The task is to find the biaxial strain in its plane that gives ZrHfSn2Se8 (single layer) a film height of 3.143 Å, to within 0.008 Å. The runs use PBEsol in Quantum ESPRESSO 7.5. Calculations are available only at the following settings: -1.5, 0, +1.5 and +3 %.

A first calculation at 0 % yields 3.201 Å.

This is too high, and one run does not show which way to go. A second run at +3 % gives 3.091 Å.

From the last two runs, a linear estimate gives about +1.6 %. The closest available setting, +1.5 %, yields 3.146 Å.

That falls within the tolerance, which ends the search. It took three runs in total.